**Search among crystals that contain arsenic for a target longitudinal speed of sound**

Aim: among 13 crystals that contain arsenic, find one with a longitudinal speed of sound of 4.099 km/s (tolerance 0.080 km/s). Each candidate is calculated in turn with PET-MAD-S 1.6, using UPET. Previously calculated mean nearest-neighbour distance per candidate:

```
candidate            mean nearest-neighbour distance (Å)
In2SbAs (R3m)                                      2.690
MgGeSbAs (P-4)                                     2.572
GaInSbAs (Pmm2)                                    2.586
NaAsTeSe (R3m)                                     2.848
Al2In3Sb3As2 (Imm2)                                2.647
Al3Ga3AsN5 (P3m1)                                  1.951
Al4SbAs3 (Pmm2)                                    2.491
In2AsP (R3m)                                       2.578
Al2GaSb2As (Imm2)                                  2.539
GaIn2Sb2As (P3m1)                                  2.657
BeGeAs2 (P3m1)                                     2.319
CsSr2AsI2 (P-6m2)                                  3.381
Ga2In2SbAs3 (R3m)                                  2.535
```

In earlier results for crystals that contain arsenic, a lower longitudinal speed of sound was mostly found together with a larger mean nearest-neighbour distance. This steers the choice. Began with Al3Ga3AsN5 and got 7.400 km/s. Result above target. Next candidate NaAsTeSe, whose mean nearest-neighbour distance of 2.848 Å is larger. It gives 3.353 km/s. From a linear estimate the target should lie at a mean nearest-neighbour distance of about 2.683 Å. The nearest candidate still untried is In2SbAs, at 2.690 Å, which gives 3.708 km/s. Linear estimate from the last two results: target near a mean nearest-neighbour distance of 2.516 Å. Closest remaining candidate is Ga2In2SbAs3 (2.535 Å). Result: 4.137 km/s. This is the crystal sought (target 4.099 km/s). Search stopped after four runs.